Finding the biaxial strain in the (001) plane that gives CdTe (rock salt) a desired Fermi velocity

Calculations with r2SCAN in GPAW are used to determine the biaxial strain in the (001) plane at which CdTe (rock salt) reaches a Fermi velocity of 5.76 ×10⁵ m/s, allowing a deviation of 0.08 ×10⁵ m/s. Calculations are available only at -4.5, -3, -1.5 and 0 %, so the answer can be given only in terms of these settings.

Starting at 0 %, the first run returns 5.18 ×10⁵ m/s. With the first run at one end of the range producing a value that was too low, only settings lying on one side were left to examine. Of these, −3 % came next, and the result was 5.71 ×10⁵ m/s. Since this agrees with the target of 5.76 ×10⁵ m/s within the tolerance, no further runs are needed.